The aim is to find the pressure at which the lattice parameter a of MgCdSn2S4 (Cmmm) reaches 7.595 Å, within 0.010 Å. This is determined by a series of PET-OMAD-S calculations in UPET. Within this study, a crystal can be evaluated at 0, 2, 4, 6 and 8 GPa only.

The first run, at 0 GPa, gives 7.830 Å. The result up to this point is too high. Given that pressure usually shortens the lattice parameters, the setting 2 GPa is examined next. It gives 7.762 Å. According to a linear estimate based on the last two runs, the target should be met at about 6.9 GPa. At 6 GPa, the nearest setting that can be used, the result is 7.647 Å. A linear estimate from the two latest runs gives approximately 7.8 GPa. The nearest available setting is 8 GPa, where the result is 7.595 Å. The result at 8 GPa, 7.595 Å, is sufficiently close to 7.595 Å. In total, four runs were needed.